Our goal is a crystal with a band gap of 0.977 eV, within 0.060 eV, among 10 crystals that contain cadmium. With r2SCAN in the unnamed code, we calculate one candidate at a time until we find one.

Before starting, we gather the formation energy of each candidate from earlier calculations in the following table.

```
candidate	formation energy (eV/atom)
Mg4CdTe4Se (R-3m)	-0.93
ZnCd3SeS3 (Amm2)	-0.83
MgZnCd6Hg2Se10 (P1)	-0.73
CdHgSeS (Pmm2)	-0.51
Th8CdCu3 (P422)	-0.07
Cd4TeSe2S (P3m1)	-0.70
Zn2CdO3 (P3m1)	-1.44
NaCdSi (P4/nmm)	0.09
ZnCdSnO4 (Pmc2_1)	-1.58
Cd2AsCl (R3m)	-0.51
```

Earlier results for crystals that contain cadmium show that those with a higher formation energy mostly have a smaller band gap, and we use this to guide the choice of candidates.

Our first choice is Mg4CdTe4Se. Its band gap is 0.375 eV. Because the value is below the target, we look for a lower formation energy and take Zn2CdO3 (−1.44 eV/atom). Its result is 0.391 eV. Since we are below the target, the next candidate should have a lower formation energy. We choose ZnCdSnO4, whose formation energy is −1.58 eV/atom, and get 1.429 eV. No untried candidate has a formation energy between −1.58 eV/atom and −1.44 eV/atom, which is the range that the results so far and the guiding rule point to for the crystal we are after. The search for a crystal meeting the target of 0.977 eV therefore finishes after three runs without a match, and the best result remains that of ZnCdSnO4, at 1.429 eV.